**Finding the biaxial strain in the (001) plane that gives ScNbSi2 (Pmc2_1) a chosen density**

At which biaxial strain in the (001) plane does the density of ScNbSi2 (Pmc2_1) reach 4.98 g/cm³, within 0.01 g/cm³? Calculations with PET-OMat-S in UPET answer this. The available settings are limited to -1.5, -1, -0.5 and 0 %.

A first calculation at 0 % yields 4.90 g/cm³.

So far the value is too low. It is known that stretching a crystal usually lowers its density. This points to -0.5 % as the next setting. The result is 4.92 g/cm³.

The step helped but did not reach the target. A further step to -1 % gives 4.95 g/cm³.

The linear estimate from the last two runs is about -1.50 %. The next run uses the nearest available setting, -1.5 %, and gives 4.98 g/cm³.

This lies within the tolerance. The search ends after four runs.